Among 11 crystals of space group P3m1 that contain oxygen, which one reaches a density of 3.514 g/cm³ within 0.100 g/cm³? The density is calculated for a single candidate at a time, using SevenNet-0 in SevenNet 0.13.0. For every candidate we already know the mean atomic mass, given in the following table.

```
candidate     mean atomic mass (u)
Mg2Zn3Cd3O8                  44.37
La3YO6                       60.16
MgCo7O8                      35.30
Rb2Al2BiSbO7                 51.36
MgZn2Cd3O6                   49.02
Mg4SiGeO8                    23.28
GaInCuAgO4                   52.49
YBiO3                        69.18
BaSiCO                       48.36
NaLiSO                       19.50
MgMnO2                       27.81
```

Among crystals of space group P3m1 that contain oxygen, a higher mean atomic mass has mostly gone together with a higher density in earlier results. This helps us decide which candidate to try.

For the first candidate, NaLiSO, the calculation gives 1.968 g/cm³.

That is too low, so next comes a crystal with a higher mean atomic mass: MgCo7O8, whose mean atomic mass is 35.30 u. It gives 4.791 g/cm³.

Going by a linear estimate through the last two results, the target lies at a mean atomic mass near 28.15 u. Among the remaining crystals, MgMnO2 is closest with 27.81 u, and it gives 3.495 g/cm³.

This is the crystal we were looking for, and the search ends here.